We look for the pressure at which NiCu5Sn2 (Amm2) has a lattice parameter c of 9.35 Å. A deviation of up to 0.01 Å is accepted. Each run is a PBEsol calculation with VASP. Only the settings 0, 2.5, 5, 7.5 and 10 GPa are available for runs.

The search begins at 0 GPa, with a result of 9.47 Å.

The search stands at a value that is too high. It is known that pressure usually shortens the lattice parameters. Following that, the next setting is 5 GPa. It gives 9.35 Å. The result falls within the tolerance. The search is done, with two runs in total.